We look for the biaxial strain in the (001) plane at which Hf4PtSi3 (Pm) has a volume per atom of 18.425 Å³. A deviation of up to 0.040 Å³ is accepted. The calculations use PBE in VASP 6.6.1. The only settings that can be computed are 0, +1.5, +3 and +4.5 %.

The search starts at +1.5 %. The result is 18.195 Å³.
The last value was too low. It is known that stretching a crystal usually gives it more volume. We therefore try +3 %. With this setting the result is 18.452 Å³.
The result falls inside the tolerance. The search is complete.